**Searching films with (100) faces for a target ionisation energy**

One at a time, candidates from 11 films with (100) faces are calculated with optB88-vdW in SIESTA 5.4.2 until one shows an ionisation energy of 5.879 eV, within 0.100 eV. Relaxation of the crystal structures had been done with PBEsol before the present calculations. Previous calculations provide the band gap for all candidates.

```
candidate         crystal structure    film  band gap (eV)
Mg2SiSnN4(100)                  I-4   4.7 Å          0.876
GaIn4P5(100)                   Imm2   8.2 Å          1.305
ZrO2(100)                    Pca2_1   7.9 Å          3.525
GeSnO4(100)                 P-42_1m   6.9 Å          1.716
SrZrO3(100)                    Pnma  11.6 Å          3.585
GaIn2As3(100)                 I-4m2   8.4 Å          0.900
Sr2ZrHfO6(100)                 I4/m   8.6 Å          3.743
BaZnSO(100)                    Cmcm   5.9 Å          2.246
Sc2GeTe2Se2(100)               Imm2   8.4 Å          0.487
Hf2N2O(100)                    C2/m   4.4 Å          1.540
LiBiTeSe(100)                Pmn2_1   4.5 Å          1.244
```

Earlier results for films with (100) faces show that those with a larger band gap mostly have a higher ionisation energy. This relation guides the choice among the candidates.

The search starts with Hf2N2O(100), which gives 4.839 eV. Too low a result calls for a larger band gap. The choice falls on BaZnSO(100), whose band gap is 2.246 eV, and it gives 4.358 eV. The value for BaZnSO(100) departs from the target, which the rule of thumb did not predict. The band gap is thus not all that counts, and the search proceeds. Since the value is too low, Sr2ZrHfO6(100) is chosen next for its larger band gap of 3.743 eV. It yields 5.867 eV. This crystal is therefore the one sought, and the search ends.